Among 9 films with (11-20) faces, the aim was to find one with an electron affinity of 4.23 eV within 0.03 eV. The electron affinity was calculated for one candidate at a time with LDA in CP2K 2026.2. All crystal structures had been relaxed with PBE before these calculations.

The band gap of each candidate, known from earlier calculations, is listed below.

```
candidate	crystal structure	film	band gap (eV)
Y2O3(11-20)	P-3m1	7.3 Å	2.76
CdGeN2(11-20)	R3m	8.4 Å	0.20
ScInCdO4(11-20)	R3m	8.7 Å	1.30
Al2Ga2InSb5(11-20)	R3m	4.5 Å	1.14
Al2GaInN4(11-20)	P3m1	8.1 Å	1.25
Si3SnC4(11-20)	P3m1	6.4 Å	0.66
Al2Ga3Sb3As2(11-20)	R3m	4.3 Å	1.28
InAlSb2(11-20)	P3m1	6.8 Å	0.52
In2CS(11-20)	R3m	5.8 Å	0.32
```

The choice was guided by earlier results for films with (11-20) faces, in which a larger band gap mostly went with a smaller electron affinity. The first candidate was Al2Ga3Sb3As2(11-20), for which the electron affinity came out as 3.95 eV. As the last result was too low, the search moved to a smaller band gap and took Al2Ga2InSb5(11-20) (1.14 eV), giving 4.01 eV. Since the value fell short of the target, the next candidate had a smaller band gap. This was Si3SnC4(11-20) (0.66 eV), which gave 4.72 eV. The search ended without a match. From the results obtained and the rule that guided the search, the band gap of the wanted crystal was expected to lie between 0.66 eV and 1.14 eV, but none of the untried candidates fell in that range. The closest result was that of Al2Ga2InSb5(11-20), at 4.01 eV.